**Finding the biaxial strain in the (010) plane that gives AlIn4As4P (Cm) a chosen density**

Calculations with PBEsol, run in VASP, can tell us at which biaxial strain in the (010) plane the density of AlIn4As4P (Cm) comes to 5.33 g/cm³, within a tolerance of 0.01 g/cm³. It helps to keep in mind that the calculations cover just -3, -2, -1 and 0 %, and nothing beyond these settings.

Starting at 0 %, the calculation returns 5.13 g/cm³. With the current result too low, physics offers a clear hint: stretching a crystal usually lowers its density. Following that hint, the search moves to -2 %, which gives 5.26 g/cm³. A linear estimate from the last two runs puts the target near -3.1 %. The nearest setting we can use is -3 %, and it yields 5.33 g/cm³. This result is within the tolerance, which brings the search to an end.